The biaxial strain in the (10-10) plane is varied until the volume per atom of LiCoO2 (R-3m) comes to 7.76 Å³, within 0.02 Å³. The runs use PBEsol in VASP 6.6.1. The search is limited to the settings -3, -2, -1 and 0 %, since runs are possible there and nowhere else.

Starting at −2 %, the calculation gives 7.66 Å³. The current result is too low, and stretching a crystal usually gives it more volume. The search therefore continues with 0 %, which gives 7.89 Å³. A straight line through the last two points crosses the target at about −1.1 %. Of the available settings, −1 % is nearest. It gives 7.77 Å³. This is within the tolerance. The search is complete.

The runs above are gathered in one table, in the order of calculation.

```
strain (%)  volume per atom (Å³)
−2                          7.66
0                           7.89
−1                          7.77
```